Which of the crystals of space group I4/m has the wanted mean nearest-neighbour distance

Here are 10 crystals of space group I4/m. We want one whose mean nearest-neighbour distance comes to 2.763 Å, within 0.030 Å. Candidates are calculated one after another with LDA in SIESTA. Before any calculation, the mean atomic mass of every candidate is at hand:

| candidate | mean atomic mass (u) |
|---|---|
| Sr2HfSnO6 | 57 |
| Ba2TaBiO6 | 76 |
| Sr2ZrSnO6 | 48 |
| Sr2RuSnO6 | 49 |
| ScAg4 | 95 |
| Ag4Ru | 107 |
| Hf5CN4 | 96 |
| Sr2ZrRuO6 | 46 |
| Zr4HfN5 | 61 |
| Sr2TiSnO6 | 44 |

In earlier results for crystals of space group I4/m, those with a higher mean atomic mass mostly had a larger mean nearest-neighbour distance. This rule shapes which candidate comes next.

The first calculation is for Ba2TaBiO6. It yields 2.160 Å. This is below the target. A candidate with a higher mean atomic mass should help, and Ag4Ru has one, at 107 u. Its result is 2.779 Å. It lies within the tolerance, so this is the crystal that was sought. The search took two runs.